### Crystals of space group Pm screened for a wanted maximum zone-centre phonon frequency without LO shift

Among 11 crystals of space group Pm, we looked for a maximum zone-centre phonon frequency without LO shift of 333.22 cm⁻¹, within 20.00 cm⁻¹. The maximum zone-centre phonon frequency without LO shift was computed with PET-OMAD-S+D3(BJ) in UPET for one candidate at a time. For each candidate, the volume per atom is known from earlier calculations, as shown in the following table.

```
candidate    volume per atom (Å³)
MoTeSe                     20.999
SiGePbN4                   12.601
Mo4Te3Se2S3                19.406
Mo4Te5S3                   20.722
HfSiGeN4                   12.271
WSnO5                      13.294
Ta3SbO10                   13.666
ZrSi7C8                    10.836
W2Mo2SeS7                  16.710
Si2GePbO8                   9.537
Mo4TeSe4S3                 18.227
```

Earlier results for crystals of space group Pm show that those with a larger volume per atom mostly have a lower maximum zone-centre phonon frequency without LO shift. We used this to guide the choice.

1. For SiGePbN4, the first candidate, the maximum zone-centre phonon frequency without LO shift is 914.24 cm⁻¹.
2. The result exceeds the target. MoTeSe, with its larger volume per atom of 20.999 Å³, gives 324.87 cm⁻¹.

It is therefore the crystal we were looking for. The search took two runs.